## Finding a target formation energy among crystals that contain zirconium

This part of the data set asks which of 10 crystals that contain zirconium has a formation energy of -1.665 eV/atom, within 0.090 eV/atom. The formation energy is calculated for one candidate at a time with r2SCAN in GPAW. Earlier calculations give the volume per atom for every candidate, as shown in the following table.

```
candidate    structure  volume per atom (Å³)
Zr2CS         P6_3/mmc                  15.5
Zr2CN             P3m1                  12.6
ZrTi2Pb3O9        Pmm2                  13.6
ZrTiW2Si4         Pmm2                  15.6
ZrHf2CN2         P-3m1                  12.1
ZrTi3Si4Ge4         C2                  15.5
ZrHf3Si8          Amm2                  16.4
ZrAgGe2         P4/nmm                  18.0
NaLaZr2O6       P4/mmm                  13.9
ZrWSn2Se8         C2/m                  26.6
```

The choice of candidates is guided by earlier results for crystals that contain zirconium. In these, a larger volume per atom has mostly come with a higher formation energy. The first candidate is ZrTi3Si4Ge4, and its formation energy comes out as -0.446 eV/atom. To bring the result down, the search picks a crystal with a smaller volume per atom: ZrHf2CN2 (12.1 Å³). It gives -1.702 eV/atom. This crystal fits the search, and no further candidates are needed.